## Pressure and the lattice parameter c of Zr3HfS8 (I-42m): locating a target value

Find the pressure for which the lattice parameter c of Zr3HfS8 (I-42m) equals 12.806 Å, within 0.005 Å. The calculations use r2SCAN and run in the unnamed code. Only the following settings can be computed: 0, 0.5, 1 and 1.5 GPa.

The first run is at 0 GPa. It gives 12.902 Å. We have a value that is too high. It is known that pressure usually shortens the lattice parameters. This points to 1 GPa as the next setting. That run gives 12.839 Å. A linear estimate from the last two runs gives about 1.52 GPa. The nearest available setting is 1.5 GPa. There we get 12.809 Å. The target of 12.806 Å is reached within the tolerance. The search ends after three runs.